The aim of this experiment is to find the pressure at which In4NiCu7 (P-3m1) has a volume per atom of 13.767 Å³, with a tolerance of 0.070 Å³. The runs use PBEsol in VASP. Within this protocol, a run can be made at each of 0, 4, 8, 12 and 16 GPa, and at no setting outside this list.

At 0 GPa, the starting point, the calculation gives 14.352 Å³. The value so far is too high. Since pressure lowers the volume per atom, the next run moves to 4 GPa, which gives 13.938 Å³.

Since the last step fell short, the search continues in the same direction to 12 GPa, which gives 13.274 Å³. Since the results at 4 GPa and 12 GPa bracket the target, 8 GPa is chosen in between and yields 13.582 Å³. The target of 13.767 Å³ lies between the results for 4 GPa and 8 GPa, which are neighbouring settings, but neither result is within the tolerance. The closest is 4 GPa, with 13.938 Å³. A straight line between the two results reaches the target at about 5.9 GPa.

The table below lists all runs described above, in the order in which they were carried out.

\begin{tabular}{lr}
\hline
pressure (GPa) & volume per atom (Å³) \\
\hline
0 & 14.352 \\
4 & 13.938 \\
12 & 13.274 \\
8 & 13.582 \\
\hline
\end{tabular}